# Finding the pressure at which Bi2TeO6 (Cmce) reaches a target minimum direct gap

At which pressure does the minimum direct gap of Bi2TeO6 (Cmce) reach 2.11 eV, within 0.01 eV? Calculations with r2SCAN in VASP answer this. Runs can only be done at 0, 3, 6 and 9 GPa. Nothing in between is available.

Starting at 6 GPa, the calculation returns 2.19 eV. Too high so far, and one run alone gives no direction. At 9 GPa, the second run yields 2.27 eV. A straight line through the last two runs reaches the target at about 3.0 GPa. The nearest available setting is 3 GPa, which gives 2.11 eV. The target of 2.11 eV is met within the tolerance, and the search finishes after three runs.